# Finding the pressure at which Mg2Ge (antifluorite) reaches a chosen elastic constant C12

Using VASP 6.6.1 and PBE, we look for the pressure at which the calculated elastic constant C12 of Mg2Ge (antifluorite) equals 30.89 GPa, allowing a deviation of 0.80 GPa. Keep in mind that runs are available only at 0, 1.5, 3 and 4.5 GPa, so the answer has to be one of these values.

A first run at 0 GPa gives a value of 21.13 GPa. Run one took an extreme setting and fell short. Settings on one side are all that is left. Trying 1.5 GPa gives 26.22 GPa. A straight line through the last two runs reaches the target at about 2.9 GPa. The nearest available setting is 3 GPa, and it gives 31.34 GPa. This result is within the tolerance, which completes the search.